# A target substitution energy among phosphorus-doped crystals

Among 11 phosphorus-doped crystals, we look for one with a substitution energy of 1.601 eV within 0.200 eV, calculating the substitution energy with MACE-MPA-0 in MACE for one candidate at a time.

Previous calculations already determine the change in volume per atom for every candidate, which the table summarises.

| candidate | crystal structure | defect | change in volume (%) |
|---|---|---|---|
| Al3GaIn2N6 | P3m1 | P-doped, cell of 36 atoms | 3.90 |
| TaSiC2 | P-4m2 | P-doped, cell of 32 atoms | 2.90 |
| Mg4Te2SeS | Pm | P-doped, cell of 32 atoms | 0.55 |
| Si11Sn | P3m1 | P-doped, cell of 48 atoms | −0.55 |
| ZnS | R3m | P-doped, −1% biaxial strain in the (111) plane, cell of 32 atoms | 0.13 |
| GaInO3 | P6_3/mmc | P-doped, cell of 30 atoms | 3.99 |
| Ca2SnO4 | Pbam | P-doped, cell of 28 atoms | 5.18 |
| Cd3Te2Se | P3m1 | P-doped, cell of 36 atoms | −0.91 |
| Si4GeC3 | Amm2 | P-doped, cell of 32 atoms | −1.67 |
| ZrHf3O8 | P1 | P-doped, cell of 24 atoms | 5.24 |
| Zn5TeSe2S2 | Imm2 | P-doped, cell of 30 atoms | −0.58 |

Earlier results establish a rule that holds for phosphorus-doped crystals: the change in volume per atom and the substitution energy mostly rise together. This rule steers the search.

1. We begin with P-doped ZrHf3O8, which gives 8.281 eV.
2. Since the result is too high, the next candidate has a smaller change in volume per atom. We choose P-doped Cd3Te2Se (−0.91 %) and obtain 1.250 eV.
3. A straight line through the last two results puts the target at a change in volume per atom of about −0.60 %. Of the remaining candidates, P-doped Zn5TeSe2S2 comes closest, with −0.58 %, and gives 1.225 eV.
4. The result for P-doped Zn5TeSe2S2 goes against the rule of thumb and away from the target, showing that the change in volume per atom does not settle the question alone. To bring the result up, we take a crystal with a larger change in volume per atom, namely P-doped Si11Sn at −0.55 %. Its result is 0.023 eV.
5. The result for P-doped Si11Sn moves away from the target, against the rule of thumb, so the change in volume per atom does not decide the matter on its own. We continue with P-doped Mg4Te2SeS, whose change in volume per atom is larger at 0.55 %, because the last result is too low. This yields 1.692 eV.

The value lies within the tolerance, so this is the crystal in question and no further candidates need checking.